The mean nearest-neighbour distance of KBiF6 (P4_2/mcm) is to be brought to 2.0597 Å, within 0.0020 Å, by adjusting the pressure. Each setting is calculated with PBEsol using VASP. Calculations are available only at the following settings: 0, 2, 4 and 8 GPa.

A first calculation at 0 GPa gives 2.0905 Å.

Because pressure usually brings the atoms closer together, a value that is too high points the search towards 4 GPa, where the result is 2.0597 Å.

This is within the tolerance, and the search ends after two runs.